Determining the share of As replaced by P that yields a target lattice parameter c in CaAs3 (C2/m)

For CaAs3 (C2/m), the share of As replaced by P is to be found at which the lattice parameter c equals 5.83 Å within 0.01 Å. To this end, a series of calculations is performed in CP2K with optB88-vdW. Runs were possible at 0, 16.7, 66.7, 83.3 and 100 % only, and the discussion below is confined to these settings.

Beginning at 100 %, the first run returns 5.64 Å. With the initial run placed at the end of the range and its result lying below the target, every remaining candidate setting lies on a single side. Of these, 66.7 % is taken next, and it gives 5.72 Å.

The straight line defined by the last two results crosses the target at roughly 21 %. The run at 16.7 %, the nearest setting, gives 5.83 Å. This lies within the tolerance, and the search therefore ends after three runs.